Which of these 9 crystals of space group Cmmm that contain carbon reaches a bulk modulus of 285 GPa, to within 2 GPa? To find out, we run PET-OMAD-S calculations in UPET, one crystal after another.

For reference, the candidates and their mean nearest-neighbour distances from earlier calculations are:

```
candidate	mean nearest-neighbour distance (Å)
Hf4C3N	2.286
Hf4C3O	2.266
TaV3C4	2.082
Zr2Hf2CN3	2.269
Ta5WC6	2.200
Nb8C5N	2.159
Zr4C3O	2.297
V4C3O	2.012
Zr3VC4	2.227
```

The search draws on a trend seen in earlier results for crystals of space group Cmmm that contain carbon: a larger mean nearest-neighbour distance mostly comes with a lower bulk modulus. We start with Hf4C3O, which gives 229 GPa. Too low, so we pick a candidate with a smaller mean nearest-neighbour distance. TaV3C4 has 2.082 Å and gives 286 GPa. The result lies within the tolerance, which makes this crystal the answer.